**Locating the biaxial strain in the (001) plane at which Si6GeC (Pm) reaches a target mean nearest-neighbour distance**

This section describes a search: at which biaxial strain in the (001) plane does the mean nearest-neighbour distance of Si6GeC (Pm) come to 2.1467 Å, within 0.0020 Å? The calculations were done with PBE, using CP2K 2026.2. For this question the available settings are -4.5, -3, -1.5 and 0 %. Intermediate values cannot be run.

The search begins at −4.5 %, with a result of 2.1209 Å. The result so far is too low, and stretching a crystal usually moves its atoms apart. On that basis the search continues with −1.5 %, which returns 2.1470 Å. This meets the target of 2.1467 Å within the tolerance, so no further runs are needed. Interpolation between the runs puts exactly 2.1467 Å at roughly −1.53 %.